# Searching crystals of three elements for a chosen effective hole mass

Among 11 crystals of three elements, we look for one with an effective hole mass of 0.5 mₑ, to within 0.1 mₑ. Each candidate is calculated in turn with MS2, using VASP. The geometry of each crystal comes from an earlier relaxation with PBE.

Before choosing, we list the minimum direct gap of each candidate, which earlier calculations have already provided.

| candidate | minimum direct gap (eV) |
|---|---|
| SiGeO4 (Pmn2_1) | 2.94 |
| Cd7SeS6 (R3m) | 1.00 |
| YTaO4 (P-4m2) | 2.88 |
| HfGeO4 (Cmmm) | 1.75 |
| Ga3InN4 (Pm) | 0.81 |
| YTaO4 (I-4m2) | 3.15 |
| ZrGeO4 (Cmmm) | 1.59 |
| YTaO4 (P2/c) | 4.58 |
| Al5As4P (R3m) | 2.56 |
| YNbO4 (I4_1md) | 3.14 |
| HfPbO3 (I4/m) | 2.47 |

Earlier results for crystals of three elements show that those with a larger minimum direct gap mostly have a larger effective hole mass, and this guides the choice.

1. First we calculate ZrGeO4 and obtain 1.7 mₑ.
2. We are above the target, so we move to a smaller minimum direct gap and take Ga3InN4 (0.81 eV). The result is 0.3 mₑ.
3. A straight line through the last two results puts the target at a minimum direct gap of about 0.92 eV. Of the remaining candidates, Cd7SeS6 comes nearest (1.00 eV), and it gives 0.4 mₑ.

That matches the target of 0.5 mₑ, so this crystal is the one sought.